## Dependence of the mean nearest-neighbour distance of Cu2GeS3 (Imm2) on share of Cu replaced by Ag

This section determines the share of Cu replaced by Ag for which the mean nearest-neighbour distance of Cu2GeS3 (Imm2) is 2.305 Å within 0.005 Å. All runs use PBEsol in VASP. Runs are available at 0, 25, 50, 75 and 100 % and at no intermediate or further settings.

The first calculation is done at 100 % and gives 2.317 Å. With the first run at the edge of the range giving too high a value, the search could only move in one direction. 50 % was therefore used next and gave 2.270 Å.

The target lies between the results at 50 % and 100 %, so the next run is at 75 %, between them. It gives 2.290 Å. The search ends without a setting that fits. Between 75 % and 100 %, two neighbouring settings, the result passes 2.305 Å, yet neither is close enough. The best is 100 % at 2.317 Å. Interpolating linearly gives about 89 % for the target.